### Finding the pressure that gives LiScFe2O4 (P4/mmm) a chosen volume per atom

The task is to find the pressure at which the volume per atom of LiScFe2O4 (P4/mmm) reaches 9.84 Å³, within 0.03 Å³. We answer this with PBE calculations in VASP 6.6.1. Calculations are available only at the following settings: 0, 2, 4, 6 and 8 GPa.

We start at 0 GPa and obtain 10.23 Å³. So far the result is too high, and pressure lowers the volume per atom. The search therefore moves to 2 GPa, on the side that corrects this, and obtains 10.03 Å³.

Drawing a straight line through the last two results, we expect the target near 3.9 GPa. We run the closest available setting, 4 GPa, and get 9.86 Å³. The result is within the tolerance, which ends the search.

The table below lists every run described above, in the order in which it was made.

| pressure (GPa) | volume per atom (Å³) |
|---|---|
| 0 | 10.23 |
| 2 | 10.03 |
| 4 | 9.86 |